We searched among 10 crystals of space group C2/m for one with a density of 5.67 g/cm³, within 0.30 g/cm³, calculating the density with PBE in the unnamed plane-wave code for one candidate at a time. For all candidates, the mean atomic mass is available in advance and is summarized below.

| candidate | mean atomic mass (u) |
|---|---|
| Be3B2 | 9.7 |
| Sb | 121.8 |
| CaPb2F6 | 63.2 |
| Ga5As3N2 | 60.1 |
| Ta2Si3 | 89.2 |
| TaAl2O5 | 39.4 |
| Mo2H | 64.3 |
| ZnO5 | 24.2 |
| GaPtC2N2 | 52.8 |
| O | 16.0 |

For crystals of space group C2/m, a higher mean atomic mass has mostly been found alongside a higher density in earlier results, which informed the order in which candidates were examined.

The search started with Ta2Si3, whose density comes out as 9.18 g/cm³. The value exceeds the target, and we therefore selected TaAl2O5, whose mean atomic mass of 39.4 u is lower. Its calculation gives 5.84 g/cm³. The crystal thus meets the target of 5.67 g/cm³ within the tolerance and is the one the search was aimed at.